**Among crystals that contain tellurium, a crystal with the wanted maximum zone-centre phonon frequency without LO shift**

The maximum zone-centre phonon frequency without LO shift of 10 crystals that contain tellurium is calculated one by one with PBE in ABINIT 10.8.3 until one comes within 6.00 cm⁻¹ of 217.18 cm⁻¹. The mean atomic mass of each candidate is already known and is listed below.

```
candidate,mean atomic mass (u)
AgTe3 (Im-3m),123
Zn3Te2S (I-4m2),81
MgTe (zinc blende),76
Li2Te (antifluorite),47
HgTe (zinc blende),164
MgHgTeSe (R3m),108
AlAgTe2 (P-3m1),98
ZnTe (zinc blende),96
TeSe5 (C2),87
CdTe (zinc blende),120
```

Since earlier results for crystals that contain tellurium show that those with a higher mean atomic mass mostly have a lower maximum zone-centre phonon frequency without LO shift, the mean atomic mass of each candidate offered a guide to where its maximum zone-centre phonon frequency without LO shift would lie. For the first candidate, Zn3Te2S, the calculated maximum zone-centre phonon frequency without LO shift is 243.57 cm⁻¹. The result lies above the target. The next candidate therefore has a higher mean atomic mass: ZnTe, at 96 u, which gives 167.61 cm⁻¹. A straight line through the last two results puts the target at a mean atomic mass of about 86 u. Of the candidates left, TeSe5 comes nearest (87 u), and it gives 219.62 cm⁻¹. The search ends here, as this crystal is the one that was looked for.